A crystal is sought among 14 films that contain oxygen whose electron affinity lies within 0.100 eV of 4.552 eV. The candidates are calculated in turn with LDA, run in CP2K. Structural relaxation preceded the calculations and was done with PBE.

The band gap of each candidate is known from earlier calculations and is listed below.

```
candidate       crystal structure    film  band gap (eV)
MgCd3O4(010)                   Cm   8.9 Å          0.846
MgGeO3(001)                  C2/m  11.8 Å          2.209
Mg5ZnO6(100)                 C2/m  19.2 Å          2.996
CaMnO3(100)                  Pnma   5.4 Å          0.729
ZnO(10-10)               wurtzite  11.4 Å          0.884
LaAl2BiO6(100)              I-42m   8.1 Å          2.149
Cu3AgO2(0001)                R-3m   9.4 Å          0.852
Y2O3(11-20)                 P-3m1   7.3 Å          2.764
Na2SO4(001)                  Fddd  12.5 Å          4.421
MgZnO2(010)                Pmc2_1   5.7 Å          2.237
KIO4(001)                  I4_1/a   6.5 Å          2.761
Cs2HgO2(110)               I4/mmm   6.4 Å          1.967
ZrTiO4(100)                 I-4m2   5.9 Å          2.460
ZrSO(100)                  P4/nmm   3.6 Å          1.935
```

For films that contain oxygen, earlier results suggest that a larger band gap usually comes with a smaller electron affinity, so the choice follows that trend.

For MgCd3O4(010), chosen first, the result is 5.275 eV.

The result is above the target. The next candidate should have a larger band gap, and ZrSO(100) (band gap 1.935 eV) gives 4.772 eV.

A linear estimate places the target near a band gap of 2.411 eV. The next candidate is ZrTiO4(100) (2.460 eV), the closest of those remaining, with a result of 4.575 eV.

The search ends here after three runs: this crystal meets the target.